### A crystal with the wanted minimum direct gap among crystals of four elements

Which of these 9 crystals of four elements has a minimum direct gap of 4.348 eV, within 0.100 eV? I calculated the minimum direct gap one candidate at a time with PBEsol in the unnamed code. From earlier calculations, the mean nearest-neighbour distance of each candidate is already known:

```
candidate   structure  mean nearest-neighbour distance (Å)
HfSiGe2O8        Cmm2                               1.8533
Sr2HfTiO6        Pmm2                               2.0781
AlGa2In3P6       P3m1                               2.4260
AlGa3As3P        Pmm2                               2.4217
ZnCdSi2As4        I-4                               2.4049
AlGa4P4N          R3m                               2.2254
BaCaTi2O6         R3m                               2.0142
Mg2TiSiO6          R3                               1.8565
Li4HfCO6           C2                               1.6918
```

The choice leans on earlier results for crystals of four elements, where a larger mean nearest-neighbour distance has mostly meant a smaller minimum direct gap.

First candidate: AlGa2In3P6. Its minimum direct gap comes out at 0.627 eV. That's too low, so next is a crystal with a smaller mean nearest-neighbour distance: Li4HfCO6, at 1.6918 Å. It gives 4.332 eV. That matches the target of 4.348 eV, and the search is done after two runs.